Which pressure yields the wanted mean nearest-neighbour distance in TaNb4Ru5 (P2/m)

At what pressure does the mean nearest-neighbour distance of TaNb4Ru5 (P2/m) reach 2.6423 Å, within 0.0010 Å? Calculations with PET-OMat-S in UPET answer this. Runs are possible only at 0, 2.5, 5 and 7.5 GPa.

Start at 5 GPa. This gives 2.6493 Å. Current value: too high. Because pressure usually brings the atoms closer together, we move to 7.5 GPa. Result: 2.6420 Å. The target is 2.6423 Å, and this result lies within the tolerance. We stop here.